### Matching a desired ionisation energy within a set of films with (110) faces

Which of 14 films with (110) faces has an ionisation energy of 5.7 eV, within 0.1 eV? To find out, we calculate the ionisation energy of one candidate after another with HSE06@PBE in GPAW. The crystal structures used here had been relaxed beforehand with r2SCAN. Earlier calculations provide the band gap for every candidate, as summarised below.

| candidate | crystal structure | film | band gap (eV) |
|---|---|---|---|
| Li2S(110) | antifluorite | 10.1 Å | 4.396 |
| AlAs(110) | zinc blende | 12.0 Å | 1.704 |
| LiCl(110) | rock salt | 3.6 Å | 6.461 |
| LuPO4(110) | I4_1/amd | 7.2 Å | 6.326 |
| Sr2HfSiO6(110) | Fm-3m | 10.9 Å | 2.903 |
| Zn2CdS3(110) | Cmc2_1 | 5.8 Å | 3.394 |
| LiF(110) | rock salt | 10.1 Å | 8.041 |
| SiC(110) | zinc blende | 9.2 Å, H-capped | 2.991 |
| InAgS2(110) | Pna2_1 | 10.6 Å | 1.821 |
| TaRhO4(110) | I4_1md | 9.5 Å | 2.176 |
| KCl(110) | rock salt | 8.8 Å | 5.615 |
| AgBr(110) | rock salt | 14.0 Å | 2.027 |
| BN(110) | zinc blende | 7.6 Å | 3.941 |
| TlI(110) | CsCl type | 8.9 Å | 2.313 |

For films with (110) faces, previous results indicate that the ionisation energy is mostly higher where the band gap is larger. This trend is used to choose candidates.

A first calculation, for InAgS2(110), yields 6.6 eV.

To bring the value down, we go to a smaller band gap. The candidate AlAs(110), at 1.704 eV, gives 5.7 eV.

This crystal is the one sought, and the search ends with two runs in total.